Setting the biaxial strain in the (001) plane to match a wanted minimum direct gap for GaP (zinc blende)

The question here is at which biaxial strain in the (001) plane the minimum direct gap of GaP (zinc blende) reaches 1.66 eV, within 0.02 eV. We answer it with PBEsol calculations in VASP. The settings available for a run are -1, 0, +1 and +2 %, and nothing in between.

The first run, at 0 %, gives 1.82 eV. That is too high, and one run does not tell us which way to go, so we try +1 % next. It gives 1.66 eV. The result falls within the tolerance, which completes the search.